Among 11 crystals of three elements, the one with a maximum zone-centre phonon frequency without LO shift of 128.15 cm⁻¹, within 20.00 cm⁻¹, was sought by calculating one candidate after another with PBEsol in VASP 6.6.1.

The following table gathers the volume per atom of the candidates, taken from earlier calculations.

| candidate | volume per atom (Å³) |
|---|---|
| Si5SnN8 (F-43m) | 9.08 |
| CsCdP (P4/nmm) | 28.69 |
| Hf2TiC3 (Immm) | 11.50 |
| AlNi2Ag (Heusler) | 12.62 |
| AlCuPt2 (P3m1) | 14.00 |
| TiTaAl2 (Cmmm) | 16.05 |
| Al4SbAs3 (Cm) | 24.42 |
| Cs2NaI3 (P-3m1) | 47.13 |
| K2OsBr6 (Fm-3m) | 29.53 |
| Sc3SnB (Pm-3m) | 19.53 |
| MgNi3C (Pm-3m) | 10.75 |

Among crystals of three elements, a larger volume per atom has mostly gone along with a lower maximum zone-centre phonon frequency without LO shift in earlier results, which served as a guide in this search. Starting with Al4SbAs3, the calculation yields 360.01 cm⁻¹. To bring the value down, the search moves to a larger volume per atom and takes K2OsBr6 (29.53 Å³), which gives 226.15 cm⁻¹. Being too high, the result leads to Cs2NaI3, a candidate with a larger volume per atom of 47.13 Å³. Its calculation gives 128.85 cm⁻¹. This crystal meets the target within the tolerance and ends the search.